## Which of the crystals of four elements has the wanted band gap?

Task: among 9 crystals of four elements, find one with a band gap of 1.31 eV, within 0.07 eV. Each candidate is calculated separately with MN15-L in VASP. Structures were not relaxed with the method used here but earlier, with PBEsol. Known in advance is the mean atomic mass of each candidate, as listed here:

```
candidate   structure  mean atomic mass (u)
Sc2AlInN4        P2/m                    36
YSc2InN4         P2/m                    44
Ba2NiPtS6        P3m1                    72
CdAg2SiS4       I-42m                    61
CdAu2SiS4       I-42m                    83
Ba2NiPtO6        P3m1                    62
Li2CdSiS4       I-42m                    35
K2CdSiS4        I-42m                    43
Ba2NiPtSe6      P-3m1                   100
```

In earlier results for crystals of four elements, crystals with a higher mean atomic mass mostly show a smaller band gap. That is the rule used here to select candidates.

The first candidate is CdAu2SiS4, with a band gap of 0.91 eV.

That is too low, so the next candidate should have a lower mean atomic mass: Ba2NiPtS6, with 72 u. It gives 0.33 eV.

The result for Ba2NiPtS6 moved away from the target, against the rule of thumb, so mean atomic mass is not all that counts. The search goes on. With the value below the target, YSc2InN4 is chosen for its lower mean atomic mass of 44 u. It yields 1.27 eV.

That is within the tolerance, so this crystal is the answer, found after three runs.